**Matching a set shear modulus: survey of crystals of space group R-3c**

This memo sets out a search among 14 crystals of space group R-3c for a shear modulus of 43 GPa within 3 GPa, calculating one candidate at a time with PBEsol in VASP 6.6.1. The formation energy of each candidate is known from earlier calculations and is listed below.

| candidate | formation energy (eV/atom) |
|---|---|
| CdCS3 | 0.012 |
| LaAlO3 | −3.454 |
| Ga2S3 | −0.569 |
| CdGeO3 | −1.464 |
| In2S3 | −0.574 |
| LuBSe3 | −0.802 |
| ZrHgS3 | −0.903 |
| GaBO3 | −2.229 |
| Y2O3 | −3.651 |
| GaF3 | −2.631 |
| ZnSiO3 | −1.988 |
| NaNO3 | −1.062 |
| Al2S3 | −1.101 |
| MgCO3 | −2.144 |

In crystals of space group R-3c, earlier calculations show the shear modulus tending to be lower when the formation energy is higher. Candidates are chosen with this in mind. LuBSe3 was calculated first and gives 24 GPa. Next comes ZnSiO3, chosen for its lower formation energy of −1.988 eV/atom because the last result was too low, and it yields 42 GPa. That matches the target of 43 GPa, so this is the crystal being looked for.